There are 15 crystals that contain tin to choose from, and the target is a minimum direct gap of 4.1 eV, within 0.1 eV. Each candidate gets its own HSE06@PBE calculation in GPAW 26.7.0. The atoms sit where a prior relaxation with PBEsol placed them. Known values of mean atomic mass for all candidates are collected below.

| candidate | structure | mean atomic mass (u) |
|---|---|---|
| Si3Ge4Sn | I-42m | 61.7 |
| CdSnSe2 | R3m | 97.3 |
| SnSeS | Cm | 76.6 |
| Sr2HfSnO6 | P4/m | 56.8 |
| Li8SnO6 | P6_3cm | 18.0 |
| Si5Ge6Sn | C2 | 57.9 |
| HfSiSn2O8 | Cmmm | 47.7 |
| K2SnCl6 | Fm-3m | 45.5 |
| SiSn6O8 | P6_3mc | 57.9 |
| SnSiO4 | Ima2 | 35.1 |
| Tl2SnCl6 | Fm-3m | 82.2 |
| Mg2HfSnO6 | I4/m | 44.2 |
| Li2SnN2 | P-3m1 | 32.1 |
| Zn4SnS6 | Cc | 52.1 |
| MoSnPbO6 | P312 | 57.5 |

A useful pattern holds for crystals that contain tin in earlier results: a higher mean atomic mass mostly comes with a smaller minimum direct gap.

The search starts with CdSnSe2, which gives 1.7 eV. Since the value is below the target, Si3Ge4Sn follows, its mean atomic mass of 61.7 u being lower. It returns 1.0 eV. With Si3Ge4Sn, the value drifts away from the target despite the rule of thumb. So mean atomic mass is only part of the picture, and the search carries on. Since the value is below the target, Li8SnO6 follows, its mean atomic mass of 18.0 u being lower. It returns 4.1 eV. This crystal fits, and the search ends here.